This section identifies which of 14 crystals of space group I4/mcm has a bulk modulus of 116.70 GPa, within 10.00 GPa. We calculated candidates one by one with PBEsol in the unnamed code. Earlier calculations provide the volume per atom for all candidates. The table lists them.

| candidate | volume per atom (Å³) |
|---|---|
| CsInS2 | 29.248 |
| CuIr2 | 13.433 |
| GaInTe2 | 28.502 |
| Al5Ru | 16.392 |
| Al5Cu | 16.121 |
| Th2Zn | 25.677 |
| Na2Zn | 25.785 |
| NaGaTe2 | 27.657 |
| Th2Ag | 26.775 |
| Th2Cu | 24.376 |
| Ba3SnO5 | 17.931 |
| Mn2P | 10.515 |
| VMo4Si2Ge | 14.009 |
| Al5Pt | 16.725 |

We guided the choice by a trend seen in earlier results for crystals of space group I4/mcm. Those with a larger volume per atom mostly show a lower bulk modulus.

Ba3SnO5 was calculated first. It gives 67.57 GPa.

The result falls short of the target. VMo4Si2Ge, with its smaller volume per atom of 14.009 Å³, gives 240.46 GPa.

A straight line through the last two results points to a volume per atom near 16.816 Å³. The nearest candidate left is Al5Pt (16.725 Å³), and it gives 110.19 GPa.

Its value matches 116.70 GPa within the tolerance, so this crystal is the one we looked for.